The task is to find, among 10 crystals of four elements, a crystal with a maximum zone-centre phonon frequency without LO shift of 239.9 cm⁻¹ give or take 20.0 cm⁻¹. We work through the candidates one by one, using PET-OMat-S in UPET. Here is the mean atomic mass of each candidate, known before the search begins.

| candidate | mean atomic mass (u) |
|---|---|
| TaAlW5Mo (R3m) | 152.9 |
| La2CdP2Te (P-6m2) | 96.6 |
| Al2InSbAs2 (P3m1) | 73.4 |
| Ca6AsPN2 (P4/mmm) | 37.4 |
| CoNi3Si3Ge (Pm) | 49.0 |
| Hg3Pb5Se4S4 (R3m) | 130.1 |
| Ti4AlCuSe8 (F-43m) | 65.3 |
| AlGaAsN (Pm) | 46.4 |
| NbNiSi2Ge2 (C2) | 58.8 |
| Ti2VGeO8 (Cmm2) | 28.9 |

We can use what earlier results tell us about crystals of four elements. In these, the ones with a higher mean atomic mass mostly have a lower maximum zone-centre phonon frequency without LO shift, and this steers the search.

The search opens with Ti4AlCuSe8, whose calculated maximum zone-centre phonon frequency without LO shift is 328.4 cm⁻¹.

The value lies above the target, so we turn to La2CdP2Te, whose mean atomic mass of 96.6 u is higher. It comes out at 357.2 cm⁻¹.

Here the rule of thumb did not hold, since La2CdP2Te moved the result away from the target. The mean atomic mass is only part of the picture, and the search continues. We are too high, which points to a crystal with a higher mean atomic mass. With 130.1 u, Hg3Pb5Se4S4 fits, and it gives 240.7 cm⁻¹.

This is the crystal we were looking for.